**Selecting among films with (10-11) faces by surface energy**

The aim is to find which of 11 films with (10-11) faces has a surface energy of 0.375 J/m², to within 0.070 J/m². The surface energy is calculated with EAM in LAMMPS 22 Jul 2025, one candidate at a time.

The following table lists the mean nearest-neighbour distance of the candidates, drawn from calculations carried out earlier.

```json
[
  {"candidate": "Al(10-11)", "crystal structure": "P6_3/mmc", "film": "7.8 Å", "mean nearest-neighbour distance (Å)": 2.7943},
  {"candidate": "FeCu4(10-11)", "crystal structure": "R-3m", "film": "4.4 Å", "mean nearest-neighbour distance (Å)": 2.4246},
  {"candidate": "Ni3Au2(10-11)", "crystal structure": "R-3m", "film": "4.7 Å", "mean nearest-neighbour distance (Å)": 2.4795},
  {"candidate": "Pd2Pt3(10-11)", "crystal structure": "R-3m", "film": "9.5 Å", "mean nearest-neighbour distance (Å)": 2.6639},
  {"candidate": "Re(10-11)", "crystal structure": "hcp", "film": "10.5 Å", "mean nearest-neighbour distance (Å)": 2.7074},
  {"candidate": "Mg(10-11)", "crystal structure": "R-3m", "film": "11.0 Å", "mean nearest-neighbour distance (Å)": 3.1382},
  {"candidate": "Ni2Pt(10-11)", "crystal structure": "P-3m1", "film": "10.7 Å", "mean nearest-neighbour distance (Å)": 2.4749},
  {"candidate": "Ag2Au(10-11)", "crystal structure": "CdI2 type", "film": "4.8 Å", "mean nearest-neighbour distance (Å)": 2.7780},
  {"candidate": "Ag(10-11)", "crystal structure": "P6_3/mmc", "film": "4.2 Å", "mean nearest-neighbour distance (Å)": 2.8285},
  {"candidate": "Al4Ni(10-11)", "crystal structure": "R-3m", "film": "9.8 Å", "mean nearest-neighbour distance (Å)": 2.6414},
  {"candidate": "AlCu4(10-11)", "crystal structure": "R-3m", "film": "4.5 Å", "mean nearest-neighbour distance (Å)": 2.4738}
]
```

For films with (10-11) faces, previous results indicate that the mean nearest-neighbour distance and the surface energy tend to move in opposite directions, a larger mean nearest-neighbour distance mostly accompanying a lower surface energy. The next candidate is chosen with this in mind.

The search starts with Pd2Pt3(10-11), which gives 2.197 J/m². Since the result exceeds the target, Mg(10-11) is chosen next for its larger mean nearest-neighbour distance of 3.1382 Å. Its value is 0.371 J/m². The search therefore ends here, after two runs, with this crystal as the answer.